Finding the right biaxial strain in the (0001) plane for a target maximum zone-centre phonon frequency without LO shift in AlIn3O6 (R3)

My question here is simple: what biaxial strain in the (0001) plane brings the maximum zone-centre phonon frequency without LO shift of AlIn3O6 (R3) to 639.5 cm⁻¹, give or take 3.0 cm⁻¹? To find out, I ran MACE-MPA-0 calculations in MACE. Only the following settings could be computed: -3.6, -2.4, -1.2 and 0 %.

I started at 0 % and got 606.7 cm⁻¹. Because I had started at an extreme setting and fallen short, there was only one direction left to go. I moved to -1.2 % and obtained 623.0 cm⁻¹. By a straight line through the last two points, the target should lie around -2.4 %. At -2.4 %, the nearest setting, the result is 639.8 cm⁻¹. That result lies within the tolerance, so three runs were all it took.

Laid out in one place, and in the order in which they were made, the runs look like this.

| strain (%) | max. phonon at Γ, no LO shift (cm⁻¹) |
|---|---|
| 0 | 606.7 |
| -1.2 | 623.0 |
| -2.4 | 639.8 |